## Searching among crystals of space group P4/mmm that contain copper for a wanted maximum zone-centre phonon frequency without LO shift

Using PBE in SIESTA 5.4.2, we calculate the maximum zone-centre phonon frequency without LO shift of 15 crystals of space group P4/mmm that contain copper one by one until a value of 295.6 cm⁻¹, within 10.0 cm⁻¹, turns up. From earlier calculations, the volume per atom of each candidate is already known:

```
candidate  volume per atom (Å³)
CdCuO2                    11.99
NiCu                      11.34
CuRu                      13.13
Al2NiCu                   12.60
Cu2AgPt                   14.25
Al3Cu                     15.06
ZnCuO2                    10.37
NbCo2Cu                   12.45
CuPbO2                    14.18
Al2CuRh                   13.56
Cu6AsP                    12.65
CuIr                      13.45
Co2CuMo                   12.02
Ga2CuPt                   14.97
Cu2AgPd                   14.24
```

For crystals of space group P4/mmm that contain copper, earlier results show that the maximum zone-centre phonon frequency without LO shift is mostly lower where the volume per atom is larger. We let this guide the search.

The first candidate is NbCo2Cu, with a maximum zone-centre phonon frequency without LO shift of 263.1 cm⁻¹. That's too low, so next is a crystal with a smaller volume per atom: Co2CuMo, at 12.02 Å³. It gives 263.4 cm⁻¹. Because the result is too low, NiCu is calculated next. Its volume per atom of 11.34 Å³ is smaller, and it yields 299.2 cm⁻¹. This crystal meets the target, and the search ends after three runs.